This page records a search for the strain along [001] under uniaxial stress at which the density of Ta2NbC3 (C2/m) comes to 11.94 g/cm³, with a tolerance of 0.01 g/cm³. All runs use PET-OMat-S in UPET. The runs are restricted to 0, +0.8, +1.6 and +2.4 %. No other settings can be used.

At 0 %, the first value obtained is 12.02 g/cm³. The value so far is too high. Since stretching a crystal usually lowers its density, the next run moves to +0.8 %, which gives 11.98 g/cm³. From a straight line through the last two runs, the target should lie near +1.60 %. A run at +1.6 %, the nearest setting on offer, gives 11.94 g/cm³. That is within the tolerance, and the search is complete.

All of the runs above are collected in the following table, in the order in which they were made.

| strain (%) | density (g/cm³) |
|---|---|
| 0 | 12.02 |
| 0.8 | 11.98 |
| 1.6 | 11.94 |